This memo describes a search for the biaxial strain in the (0001) plane at which Ta2Fe4O9 (P-3c1) has a strain normal to the plane of 0.726 %, with a tolerance of 0.100 %. The calculations use MACE-MPA-0 in MACE. Calculations are available only at the following settings: -1.5, -0.75, +0.75 and +1.5 %.

The starting point is +1.5 %. The result there is -1.503 %. With the result too low, the next setting is chosen on the side indicated by physics: a crystal that is stretched in a plane usually gets thinner across it. The run at -0.75 % returns 0.730 %. This satisfies the tolerance, and the search is concluded.